For KTi2BiO6 (Fm-3m), we search for the pressure that brings the mean nearest-neighbour distance to 2.086 Å, accepting any result within 0.001 Å. All runs use r2SCAN in the unnamed plane-wave code. Runs are available at 0, 2, 4, 6 and 8 GPa and at no other settings.

At 0 GPa, the starting point, the calculation yields 2.107 Å. The value obtained so far is too high. Since pressure usually brings the atoms closer together, the next run uses 2 GPa, which gives 2.100 Å. Fitting a straight line through the last two runs, we expect the target near 6.0 GPa. The closest setting available is 6 GPa, and there the result is 2.087 Å. That is within the tolerance, and the search stops here, after three runs in total.

The table below lists every run described above, in the order in which it was made.

```
pressure (GPa),mean nearest-neighbour distance (Å)
0,2.107
2,2.100
6,2.087
```